### Crystals that contain niobium screened for a wanted density

Among 10 crystals that contain niobium, we looked for a density of 5.6 g/cm³, within 0.3 g/cm³. The density was computed with TM in VASP for one candidate at a time.

The known mean atomic mass of every candidate is listed below.

| candidate | structure | mean atomic mass (u) |
|---|---|---|
| NbPtRh2 | P4/mmm | 123 |
| Ta5Nb3N8 | Amm2 | 81 |
| TaNbCo4 | F-43m | 85 |
| NbAgN2 | R-3m | 57 |
| NbMoN2 | P-6m2 | 54 |
| LaNbS4 | I4_1/a | 60 |
| TaNbCo4 | Pmma | 85 |
| KNbO3 | P4mm | 36 |
| TiNbSi4 | Amm2 | 42 |
| NbN | rock salt | 53 |

Earlier results for crystals that contain niobium show that those with a higher mean atomic mass mostly have a higher density. We used this to guide the choice.

1. We began with Ta5Nb3N8, which gives 12.7 g/cm³.
2. The value is too high. The next candidate, TiNbSi4, has a lower mean atomic mass of 42 u and gives 4.9 g/cm³.
3. A straight line through the last two results puts the target at a mean atomic mass of about 46 u. Of the remaining candidates, NbN comes nearest (53 u). It gives 8.3 g/cm³.

The search ends here with no result. The mean atomic mass sought lies between 42 u and 53 u, as follows from the computed values and the search rule. None of the uncomputed candidates falls in this window. The closest result remains that of TiNbSi4, at 4.9 g/cm³, against a target of 5.6 g/cm³.